We want to find, among 11 crystals of space group Amm2 that contain oxygen, one with a density of 7.9 g/cm³ give or take 0.1 g/cm³. Each candidate is calculated in turn using Quantum ESPRESSO with PBE. For every candidate the mean atomic mass is known in advance, as shown here.

<table>
<tr><th>candidate</th><th>mean atomic mass (u)</th></tr>
<tr><td>ZrSiGe2O6</td><td>36</td></tr>
<tr><td>TaNbTl6O8</td><td>102</td></tr>
<tr><td>MgCd2PbO4</td><td>65</td></tr>
<tr><td>CaTi2PbSO5</td><td>46</td></tr>
<tr><td>ZrHf2GeO8</td><td>54</td></tr>
<tr><td>ZrHf2MoO8</td><td>56</td></tr>
<tr><td>Ba2HfTiO6</td><td>60</td></tr>
<tr><td>MgZn3O4</td><td>36</td></tr>
<tr><td>Sr2ZrTiO6</td><td>41</td></tr>
<tr><td>Ba2SrTi3O9</td><td>43</td></tr>
<tr><td>TiZnBi2O6</td><td>63</td></tr>
</table>

For crystals of space group Amm2 that contain oxygen, earlier calculations suggest that mean atomic mass and density tend to rise together. The choice of the next candidate follows this trend.

To begin, we calculate TiZnBi2O6 and obtain 6.7 g/cm³.

Below target. Going to a higher mean atomic mass, we calculate MgCd2PbO4 (65 u) and get 6.2 g/cm³.

This did not go as the rule of thumb suggested: MgCd2PbO4 took us further from the target, so there is more to it than the mean atomic mass. Since we fell short, the next choice is TaNbTl6O8, with a higher mean atomic mass of 102 u. Its result is 7.9 g/cm³.

That matches 7.9 g/cm³ within the tolerance, so this crystal is the one, found after three runs.